We want to find the share of Si replaced by Sn at which Si3GeO8 (Immm) has a mean nearest-neighbour distance of 1.9840 Å, give or take 0.0100 Å. To get there we run MACE-MPA-0 calculations in MACE. The settings we can run are 0, 33.3, 66.7 and 100 %, and those are the only ones available to us.

At 66.7 %, our first calculation comes out at 1.8745 Å. That falls short of the target. Since one run can't show the direction, we also try 0 %, which gives 1.7892 Å.

That made things worse, which tells us to go the other way. At 100 % we get 1.9876 Å. That falls within the tolerance, so we are done.

To keep track, this is the full list of runs, in the order they were done.

| share replaced (%) | mean nearest-neighbour distance (Å) |
|---|---|
| 66.7 | 1.8745 |
| 0 | 1.7892 |
| 100 | 1.9876 |